Calculations with PBEsol in the unnamed code are used to find a suitable isotropic strain for InSb (rock salt). The target is a volume per atom of 29.68 Å³. The tolerance is 0.20 Å³. The available settings are limited to -1.61, 0, +0.86 and +2.51 %.

A first calculation is made at 0 %. It returns 27.47 Å³.

The current value is too low. It is known that a stretched lattice has more volume per atom. The search therefore moves to +2.51 %, which gives 29.59 Å³. The result is close enough to the target. The search finishes after two runs.